Runs with PBEsol in VASP are used to determine the pressure at which Sc3BN4 (Pm) has a lattice parameter b of 3.51 Å, within 0.01 Å. Runs can be carried out at 0, 3, 6 and 9 GPa, and nowhere in between.

Starting at 0 GPa, the result is 3.64 Å.

At this stage the result is too high. It is known that pressure usually shortens the lattice parameters, so the search moved to 3 GPa, which gave 3.57 Å.

The last two runs, joined by a straight line, reach the target at approximately 5.6 GPa. The next run is therefore at 6 GPa, which gives 3.51 Å.

This meets the target within the tolerance, so the search is complete after three runs.